The aim is to find which of 15 crystals of space group P2_1/m has a volume per atom of 20.85 Å³ within 0.50 Å³. Calculations with LDA in CP2K treat the candidates one after the other. For every candidate, the mean atomic mass is already known and appears in the table below.

| candidate | mean atomic mass (u) |
|---|---|
| Ag3SnP7 | 59.92 |
| ZrTiO4 | 33.85 |
| Mo2Te3Se | 108.95 |
| SbP2 | 61.24 |
| BiP2 | 90.31 |
| Ca3SO6 | 24.83 |
| Y2O3 | 45.16 |
| MoO3 | 35.99 |
| TiMoTeSe3 | 84.72 |
| Si3Sn | 50.74 |
| ZrTiSe4 | 75.83 |
| Ni2SiGe | 54.53 |
| MoTe2 | 117.05 |
| Ge2SnN4 | 45.71 |
| Ge3Sn | 84.15 |

For crystals of space group P2_1/m, a higher mean atomic mass mostly goes with a larger volume per atom in earlier results. We use this trend to choose the next candidate.

Our first calculation, for SbP2, gives 20.00 Å³.

This is too low, so we turn to a crystal with a higher mean atomic mass: ZrTiSe4, with a mean atomic mass of 75.83 u, gives 20.73 Å³.

The value matches the target of 20.85 Å³ within the tolerance, so this crystal ends the search after two runs.